This section looks at the volume per atom of Zr4CN3 (R-3m). We look for the biaxial strain in the (10-10) plane where it equals 12.13 Å³, within 0.02 Å³. All runs use PET-OMAD-S in UPET. The runs are limited to -0.75, 0, +0.75 and +1.5 %.

We start at 0 %. The result is 12.02 Å³. The value so far is too low. We know that stretching a crystal usually gives it more volume. So the next run used +1.5 %. It gave 12.25 Å³. From the last two runs, a straight line puts the target near +0.72 %. We use +0.75 %, which is nearest. This gives 12.14 Å³. This is within the tolerance, and the search is finished.